## Finding a target maximum atomic spin moment among crystals that contain titanium

The aim is to find, among 13 crystals that contain titanium, one with a maximum atomic spin moment of 2.076 μB, within 0.100 μB. Candidates are calculated one by one with WC in FLEUR MaX-R8.1. Geometries were taken from a prior relaxation with PBEsol.

Earlier calculations give the density of states near the Fermi level of each candidate:

| candidate | DOS within 0.2 eV of the Fermi level (states/eV per atom) |
|---|---|
| TiTaO4 (Cmmm) | 0.577 |
| TiNbCrN3 (P3m1) | 0.400 |
| TiVCrN3 (P3m1) | 0.545 |
| TiCo3 (Cu3Au type) | 1.401 |
| TiTaCu2 (P4/mmm) | 1.015 |
| TiCrCN (R3m) | 0.741 |
| TiFeO3 (R-3) | 0.395 |
| TiTa2 (cubic Laves) | 2.001 |
| Ba2TiRuO6 (P4/mmm) | 0.400 |
| Ti2CoMo (P4/mmm) | 0.978 |
| Cs2HfTiBr6 (P-3m1) | 0.326 |
| TiNbCo4 (F-43m) | 1.504 |
| Zr2Ti2CrN5 (Immm) | 0.393 |

Among crystals that contain titanium, a higher density of states near the Fermi level mostly goes with a smaller maximum atomic spin moment, according to earlier results. The search uses this. The first candidate is TiCo3, with a calculated maximum atomic spin moment of 0.899 μB. This is too low, so the next candidate has a lower density of states near the Fermi level: TiCrCN, with 0.741 states/eV per atom. It gives 1.536 μB. The value is below the target, so TiNbCrN3 comes next. Its density of states near the Fermi level, 0.400 states/eV per atom, is lower, and its result is 2.107 μB. This crystal meets the criterion, so no further candidates are checked.